The task is to find the biaxial strain in the (0001) plane that brings the density of Li2TaNbO6 (R-3) to 5.87 g/cm³, within 0.02 g/cm³. Each run uses PBEsol in VASP 6.6.1. Only the settings -2.4, -1.2, 0, +1.2 and +2.4 % are available for this search.

A first run at +2.4 % returns 5.84 g/cm³. The value so far is too low. Since stretching a crystal usually lowers its density, the search moves to +1.2 %, which gives 5.93 g/cm³. Between the neighbouring settings +1.2 % and +2.4 % the result passes 5.87 g/cm³, yet neither setting reaches the tolerance. The search reports +2.4 % as the closest, with 5.84 g/cm³, and estimates from a straight line that the target lies at about +2.0 %.